# Searching crystals that contain sulfur for a chosen effective hole mass

Calculations with TASK in GPAW search 11 crystals that contain sulfur for an effective hole mass of 0.504 mₑ, within 0.030 mₑ, one candidate at a time. The crystal structures rest on a relaxation with PBEsol, carried out before the present calculations. For each candidate, earlier calculations already provide the minimum direct gap. The following table summarises these values.

| candidate | minimum direct gap (eV) |
|---|---|
| MgZn2S3 (P3m1) | 4.1 |
| KLaS2 (R-3m) | 4.2 |
| MgS (rock salt) | 6.5 |
| Zn2Cd2SeS3 (P3m1) | 2.7 |
| Pb2SeS (P3m1) | 2.2 |
| MgCd2SeS2 (Imm2) | 3.2 |
| BeCd2SeS2 (Imm2) | 3.1 |
| Cu2HgSiTe3S (Cm) | 0.7 |
| MgHg2Te2S (Imm2) | 0.9 |
| LiHS (Pmc2_1) | 4.9 |
| MgCdSeS (P3m1) | 3.3 |

Earlier results for crystals that contain sulfur show that those with a larger minimum direct gap mostly have a larger effective hole mass, and this guides the choice of the next candidate.

For the first candidate, Cu2HgSiTe3S, the calculation gives 0.242 mₑ. Since the value is too low, the search moves to Pb2SeS, whose minimum direct gap is larger at 2.2 eV. Its result is 0.305 mₑ. To raise the result, the next candidate is MgCdSeS, whose minimum direct gap of 3.3 eV is larger. It gives 0.626 mₑ. The last two results, joined by a straight line, reach the target at a minimum direct gap of about 2.9 eV. Next comes Zn2Cd2SeS3, the closest left at 2.7 eV, which gives 0.504 mₑ. This crystal fits the target of 0.504 mₑ, and the search concludes after four runs in total.